**Selecting among crystals that contain mercury by their band gap**

The question addressed here is which of 13 crystals that contain mercury reaches a band gap of 0.57 eV, allowing a deviation of 0.08 eV. Candidates were calculated singly with r2SCAN+D4 in VASP 6.6.1. The crystal structures used here had previously been relaxed with PBE.

The known mean atomic masses of the candidates are as follows.

| candidate | structure | mean atomic mass (u) |
|---|---|---|
| ZnHgC2O6 | R-3 | 39 |
| CdHg5Te6 | C2 | 157 |
| CdHg5S6 | C2 | 109 |
| CdHgC2O6 | R-3 | 43 |
| Hg2BiCl | R3m | 161 |
| HgTe | zinc blende | 164 |
| Cd2HgTe3 | I-4m2 | 135 |
| CuAgHgI4 | P222 | 126 |
| Rb5Hg3 | P3m1 | 129 |
| AlInHgTe2Se2 | C2 | 108 |
| CdHg5Se6 | C2 | 132 |
| HgTe | P3_221 | 164 |
| Hg7Se5S2 | R3m | 133 |

For crystals that contain mercury, earlier results indicate that the band gap is mostly smaller where the mean atomic mass is higher. The choice of candidates follows this tendency.

A first calculation on Hg7Se5S2 yields 0.00 eV. The next candidate is CdHg5S6, selected for its lower mean atomic mass of 109 u, since the previous value was too low. Its result is 1.56 eV. Linear estimate from the last two results: a mean atomic mass of about 124 u. The closest remaining candidate is CuAgHgI4, at 126 u. It gives 0.77 eV. Linear estimate from the last two points: target at a mean atomic mass of about 130 u. Closest remaining candidate: Rb5Hg3, at 129 u. Result: 0.00 eV. No untried candidate has a mean atomic mass in the range from 126 u to 129 u, which is where the results so far and the guiding rule place the wanted crystal. The search therefore stops here. The nearest value obtained was 0.77 eV, for CuAgHgI4.